This search looks for the pressure that brings the band gap of GaIn3Se3S (P3m1) to 1.082 eV, to within 0.008 eV, using r2SCAN+rVV10 in VASP. The geometry of each crystal came from an earlier relaxation with r2SCAN+D3(BJ), a method other than the one used for the values here. Runs are available at 0, 1, 2 and 4 GPa and at no other settings.

Starting at 0 GPa, the calculation returns 0.927 eV. The search began at the edge of the range, where the result turned out too low. That narrowed the options to settings on one side only, and the following run, with 1 GPa, gives 0.928 eV. Heading the right way but not yet far enough, the search pushes on to 4 GPa, where the result is 1.082 eV. With that, the target of 1.082 eV is met within the tolerance, and three runs turned out to be enough.

The following table brings all of the runs together, keeping the order in which they were done.

| pressure (GPa) | band gap (eV) |
|---|---|
| 0 | 0.927 |
| 1 | 0.928 |
| 4 | 1.082 |